**Finding the strain along [0001] under uniaxial stress at which Zn4CdS5 (R3m) reaches a target minimum direct gap**

Target: a minimum direct gap of 1.50 eV for Zn4CdS5 (R3m), within 0.01 eV. Setting to vary: strain along [0001] under uniaxial stress. Each value is calculated with PBEsol in VASP 6.6.1. Only 0, +0.75, +1.5 and +2.25 % can be used as settings.

The search begins at +1.5 %, where the value is 1.45 eV. That is below the target. A single run cannot tell the direction, so we also try 0 %. It gives 1.55 eV. The last two runs define a straight line. It meets the target at roughly +0.75 %. At +0.75 %, the nearest setting, we get 1.50 eV. This is within the tolerance. The search ends after three runs.